Question: which of 14 crystals of space group C2/m has a minimum direct gap of 8.41 eV, within 0.20 eV? The minimum direct gap is calculated for one candidate at a time with HSE06@PBE in GPAW 26.7.0. The crystal structures had been relaxed with PBE before these calculations. The mean atomic mass of every candidate is already known and is listed below.

| candidate | mean atomic mass (u) |
|---|---|
| NaBiO2 | 65.99 |
| Li2AgBr3 | 60.24 |
| ZnGa4CdO8 | 41.76 |
| Mg4ZnS5 | 32.29 |
| NbAlO4 | 30.65 |
| Mg3ZnO4 | 25.29 |
| Sb4PClO4 | 61.75 |
| LaLuTl2S4 | 106.36 |
| CsRbLi4Cl6 | 38.24 |
| Ag2CO3 | 45.96 |
| YAlSi2O7 | 25.82 |
| Na5LiF6 | 19.66 |
| Pb8Te7Se | 164.36 |
| Ga4GeO8 | 36.89 |

Within crystals of space group C2/m, the mean atomic mass and the minimum direct gap have tended to move in opposite directions: those with a higher mean atomic mass mostly have a smaller minimum direct gap. This informs the choice. Run 1: Ga4GeO8, with 3.72 eV. The value is below target. A lower mean atomic mass should help, so Na5LiF6 (mean atomic mass 19.66 u) was run next and gives 8.49 eV. Since this crystal fits, the search stops after two runs.